# Crystals of space group P3m1 with a desired effective hole mass

This search identifies, among 11 crystals of space group P3m1, a crystal whose effective hole mass equals 0.241 mₑ within 0.040 mₑ, calculating one candidate at a time (r2SCAN, GPAW 26.7.0).

Each candidate's minimum direct gap, taken from earlier calculations, is listed in the table.

| candidate | minimum direct gap (eV) |
|---|---|
| ZnPbSeS | 1.312 |
| Mg3Hg3Te5Se | 0.721 |
| YAlN2 | 2.939 |
| SiGe11 | 0.481 |
| Al6As5P | 2.541 |
| Zn5SnTe6 | 1.106 |
| CdS | 1.516 |
| SiC5 | 3.640 |
| NaAgBr2 | 2.319 |
| Zn5PbTe6 | 1.394 |
| Zn2Pb2SeS3 | 1.376 |

Earlier results show that crystals of space group P3m1 with a larger minimum direct gap mostly have a larger effective hole mass. The selection follows this trend.

The calculation begins with SiGe11 and yields 0.066 mₑ. Too low. A larger minimum direct gap is needed, so Mg3Hg3Te5Se (minimum direct gap 0.721 eV) is calculated, giving 0.230 mₑ. This is the crystal sought, found after two runs.